For FeSn2 (I4/mcm) I look for the share of Sn replaced by Pb that brings the mean nearest-neighbour distance to 2.84 Å, give or take 0.01 Å, using SevenNet-l3i5 in SevenNet. I can only run the calculations at 0, 25, 50, 75 and 100 %.

Starting point: 50 %, giving 2.81 Å. The value is below the target, but one point is not enough to know which way to go. At 0 % I get 2.75 Å.

Drawing a straight line through the last two results, I expect the target near 75 %. I run the closest setting, 75 %, and get 2.84 Å. That is inside the tolerance, and I need no further runs.